For Zr6FeTe2 (P-62m), the strain along [1-100] under uniaxial stress is to be found at which the density of states near the Fermi level comes to 0.823 states/eV per atom ± 0.007 states/eV per atom. Each setting is calculated with PBEsol in Quantum ESPRESSO 7.5. Within this protocol, a run can be made at each of -3, -1.5, 0, +1.5 and +3 %, and at no setting outside this list.

A first calculation at -3 % returns 0.919 states/eV per atom. The value obtained at the extreme setting used first is too high. This leaves only the settings on one side to be examined, beginning with -1.5 %, for which the calculation gives 0.869 states/eV per atom. The last two runs, joined by a straight line, point to roughly -0.1 %. The closest setting that can be used is 0 %, and it yields 0.827 states/eV per atom. The result lies close enough to the target of 0.823 states/eV per atom, and the search stops after three runs.